We have 12 crystals that contain tellurium and want the one whose band gap is 1.393 eV, give or take 0.060 eV. Using TPSS in VASP, we compute the band gap candidate by candidate. We start from the known mean atomic mass of each candidate:

| candidate | structure | mean atomic mass (u) |
|---|---|---|
| HfTeF2 | P4/mmm | 86.0 |
| Sb2As2Te5Se | Pm | 111.0 |
| CdPbTe2 | R-3m | 143.7 |
| TeSO6 | R-3 | 32.0 |
| ZnCdTe2 | P3m1 | 108.2 |
| ZnCd5Te6 | R3 | 116.1 |
| InSnTe2 | P4/mmm | 122.2 |
| Zn4TeSeS2 | Pmm2 | 66.5 |
| ZnHgTeSe | R3m | 118.1 |
| Cd3Te2Se | Imm2 | 111.9 |
| SrTe | rock salt | 107.6 |
| ZnTe | wurtzite | 96.5 |

Earlier results give a guide for crystals that contain tellurium: when the mean atomic mass is higher, the band gap is mostly smaller. First up is ZnCdTe2, with a band gap of 0.860 eV. Since the result is below the target, we pick HfTeF2, with a lower mean atomic mass of 86.0 u. Result: 0.186 eV. This goes against the rule of thumb: HfTeF2 takes us further from the target. The mean atomic mass is only part of the story, so we keep looking. Since the result is below the target, we pick TeSO6, with a lower mean atomic mass of 32.0 u. Result: 1.378 eV. This is the crystal we were looking for, found after three runs.